Among 9 crystals that contain titanium, I want the one whose density of states near the Fermi level comes to 0.6 states/eV per atom within 0.1 states/eV per atom. The density of states near the Fermi level is calculated with PBE in VASP, candidate by candidate. Table of mean nearest-neighbour distance for the candidates, taken from earlier calculations:

| candidate | mean nearest-neighbour distance (Å) |
|---|---|
| Ti2AlGa (Pmmm) | 2.80 |
| HfTi2MoN4 (P3m1) | 2.15 |
| TiCdSO2 (P4/mmm) | 2.20 |
| YTiSO2 (P4/mmm) | 2.20 |
| Ti3Sn (Cmcm) | 2.83 |
| TiNbO4 (Imm2) | 1.91 |
| TiNbFe4 (F-43m) | 2.53 |
| Ti4Mo2BN (P-3m1) | 2.32 |
| TiPtRuW (P4mm) | 2.60 |

In earlier results for crystals that contain titanium, mean nearest-neighbour distances and densities of states near the Fermi level mostly rise together, a larger mean nearest-neighbour distance with a higher density of states near the Fermi level. That guides which candidate I try.

I start with TiPtRuW: 0.8 states/eV per atom. Too high. I switch to a smaller mean nearest-neighbour distance, choosing TiNbFe4 at 2.53 Å: 1.3 states/eV per atom. The result for TiNbFe4 moved away from the target, against the rule of thumb, so mean nearest-neighbour distance is not all that counts. I carry on. Since the value is too high, I pick TiNbO4, whose mean nearest-neighbour distance is smaller at 1.91 Å. Result: 0.6 states/eV per atom. This is the crystal sought. Search finished after three runs.